We look for the biaxial strain in the (11-20) plane that brings the strain normal to the plane of Y2ScInN4 (R3m) to -1.19 %, with a tolerance of 0.10 %. Each run uses PET-MAD-S 1.6+D3(BJ) in UPET 0.3.1. For this task, you pick your runs from -2.4, -1.2, +1.2 and +2.4 % and from nothing else.

You start at -1.2 % and obtain 0.68 %. So far the result is too high. We know that a crystal that is stretched in a plane usually gets thinner across it. This tells us which side to search, and the next run uses +1.2 %, which gives -0.64 %. A straight line through the last two runs reaches the target at about +2.2 %. The nearest available setting is +2.4 %, which gives -1.25 %. That meets the target within the tolerance. The search ends here, after three runs.